Finding the pressure that gives ZrO2 (P4_2/nmc) a wanted birefringence

For ZrO2 (P4_2/nmc), we search for the pressure that yields a birefringence of -0.0857, allowing a deviation of 0.0010. Each trial is a calculation with LDA in the unnamed code. The settings available for the runs are limited to 0, 1.5, 3 and 6 GPa.

Starting at 0 GPa, we obtain -0.1102. An extreme setting was used for the first run, and the value it produced is too low. This leaves settings on one side only, and the natural next step is 1.5 GPa. That run gives -0.1036. A straight line through the last two runs reaches the target at about 5.6 GPa. The nearest available setting is 6 GPa, and there the result is -0.0861. This lies within the tolerance of the target, so the search ends here.